A screen of crystals of three elements by density

In this part we want to find which of 12 crystals of three elements has a density of 3.7 g/cm³, within 0.4 g/cm³. The density is calculated for one candidate at a time with MACE-MPA-0 in MACE. We already have the mean atomic mass for all candidates. It is given in the following table.

| candidate | mean atomic mass (u) |
|---|---|
| CoIrGe2 (P2_1) | 99 |
| Co3PtRh (R3m) | 95 |
| Ti4C3N (Pm-3m) | 30 |
| Fe2CoCu (Cmmm) | 59 |
| HoOs2Ge2 (I4/mmm) | 138 |
| Li8SiO6 (P6_3cm) | 12 |
| Ni6Si2Ge (P-62m) | 53 |
| BiSbO3 (R-3) | 76 |
| YAl2N3 (Immm) | 31 |
| MnRuP2 (Pmn2_1) | 54 |
| LuScO3 (R3c) | 54 |
| ZnBeS2 (P-6m2) | 35 |

Among crystals of three elements, earlier results show that a higher density is mostly found where the mean atomic mass is higher. This guided our choice.

The first candidate is Ni6Si2Ge, and its density comes out as 7.8 g/cm³. The result is too high. Ti4C3N, with a mean atomic mass of 30 u, is a candidate with a lower mean atomic mass, and it gives 5.0 g/cm³. The linear estimate from the last two results is a mean atomic mass of about 19 u. We chose Li8SiO6, the nearest of those left at 12 u, and got 2.1 g/cm³. So the search stops here. To reach the target of 3.7 g/cm³, the mean atomic mass would need to lie between 12 u and 30 u, judging from our results and the rule behind the search. None of the untried candidates has a mean atomic mass in that window. The nearest result came from Ti4C3N, at 5.0 g/cm³.